# Locating a given formation energy among crystals that contain lanthanum

Calculations with LDA in GPAW 26.7.0 are used to find, among 11 crystals that contain lanthanum, one whose formation energy equals -3.388 eV/atom within 0.100 eV/atom. One candidate is calculated at a time.

For reference, the mean nearest-neighbour distances of the candidates, taken from earlier calculations, are as follows.

\begin{tabular}{lr}
\hline
candidate & mean nearest-neighbour distance (Å) \\
\hline
LaB6 (Pm-3m) & 1.835 \\
RbLaS2 (R-3m) & 2.972 \\
LaPd3 (Cu3Au type) & 2.912 \\
LaGa3Cu (I-4m2) & 2.628 \\
La3Y3Nb2O14 (C2) & 2.083 \\
La3NbO7 (Cmcm) & 2.130 \\
LaPdPb2 (P4/mmm) & 3.233 \\
LaZn5 (P6/mmm) & 2.646 \\
LaLuSc2O6 (P-3m1) & 2.077 \\
LaAlO3 (cubic perovskite) & 2.029 \\
LaYV2O8 (I-4m2) & 1.799 \\
\hline
\end{tabular}

Among crystals that contain lanthanum, a larger mean nearest-neighbour distance has mostly gone with a higher formation energy in earlier results, and the search uses this as a guide. The first calculation, for LaGa3Cu, yields -0.551 eV/atom. As the result exceeds the target, the next candidate should have a smaller mean nearest-neighbour distance. LaB6, with 1.835 Å, yields -0.569 eV/atom. The value is above the target. Next comes a crystal with a smaller mean nearest-neighbour distance: LaYV2O8, at 1.799 Å. Its result is -3.341 eV/atom. The result is close enough to -3.388 eV/atom, so this is the crystal that was looked for. The search took three runs.